Lattice parameter a of Os (hcp) as a function of share of Os replaced by Co

The question addressed is at which share of Os replaced by Co the lattice parameter a of Os (hcp) comes to 2.69 Å, within 0.01 Å. It is answered with PBEsol calculations in VASP 6.6.1. No settings other than 0, 16.7, 66.7, 83.3 and 100 % can be used for runs.

The first run, at 100 %, gives 2.45 Å.

83.3 % was chosen next and gave 2.49 Å. It was selected because the first run, made at an extreme setting, gave a value that was too low, which leaves only the settings on one side.

The direction of the last step was correct, though not sufficient. At 66.7 %, further along, 2.52 Å is obtained.

Since the target was approached but not reached, the next run is made further on, at 16.7 %, giving 2.69 Å.

The tolerance is met, and the search is concluded after four runs.